### Searching over the biaxial strain in the (010) plane for a chosen strain normal to the plane of Hf2SiSnO8 (Cmm2)

To find the biaxial strain in the (010) plane at which the strain normal to the plane of Hf2SiSnO8 (Cmm2) comes to -0.332 % (within 0.070 %), I ran PBE calculations in VASP. Keep in mind that calculations could only be done for -1.5, -0.75, +0.75 and +1.5 %.

First try: +1.5 %, which gives -0.658 %. Here the physics helps: a crystal that is stretched in a plane usually gets thinner across it. With the current value too low, the search moves to +0.75 %, giving -0.331 %. With that, the target is met within tolerance and no further runs are needed.